Calculations with LDA, performed in the unnamed plane-wave code, are used to locate the uniaxial strain along z at which ZnSiP2 (chalcopyrite) has a volume per atom of 18.27 Å³, within 0.03 Å³. Calculations are available only at the following settings: 0, +0.75, +1.5, +2.25 and +3 %.

The search begins at +0.75 %, where the result is 18.40 Å³.
It is well established that stretching a crystal usually gives it more volume. As the current result was too high, the setting 0 % was the sensible next choice, and it returned 18.27 Å³.
This meets the target within the tolerance, and two runs were needed in all.